Calculations with SevenNet-l3i5, run in SevenNet, are used to find the share of Zn replaced by Cd at which ZnS (zinc blende) has a mean nearest-neighbour distance of 2.4480 Å to within 0.0100 Å. Only the following settings can be calculated: 0, 25, 50, 75 and 100 %.

First run: 2.4246 Å at 50 %. As the value is too low and the direction is not yet known, the next run is at 0 %. It yields 2.3600 Å. A linear estimate from the last two runs puts the target near 68 %. The closest setting available, 75 %, gives 2.4506 Å. That is close enough to 2.4480 Å, and the search finishes here.